# A target maximum zone-centre phonon frequency without LO shift among crystals of space group Immm

The aim was to find, among 10 crystals of space group Immm, one whose maximum zone-centre phonon frequency without LO shift is 240 cm⁻¹ to within 20 cm⁻¹, calculating candidates one after another with MACE-MPA-0 in MACE.

The mean nearest-neighbour distance of every candidate is available from earlier calculations and is collected here.

```
candidate,mean nearest-neighbour distance (Å)
Ti2NbN3,2.1117
Ir3WO8,1.9997
Au8S,2.5553
In3Au,2.9741
Au2Pt,2.8656
Hf2AlSi2,2.5380
NaLiCu2S2,2.2916
ZrHf3Se8,2.6283
Zn2BeSe3,2.5427
Ge2PbSe3,2.8418
```

Earlier results for crystals of space group Immm show that those with a larger mean nearest-neighbour distance mostly have a lower maximum zone-centre phonon frequency without LO shift, which guides the choice among these candidates. Starting with ZrHf3Se8, we obtain 209 cm⁻¹. The result is under the target, so the next choice was Au8S, with its smaller mean nearest-neighbour distance of 2.5553 Å. It gives 233 cm⁻¹. The result falls within the tolerance, so this is the crystal the search was looking for.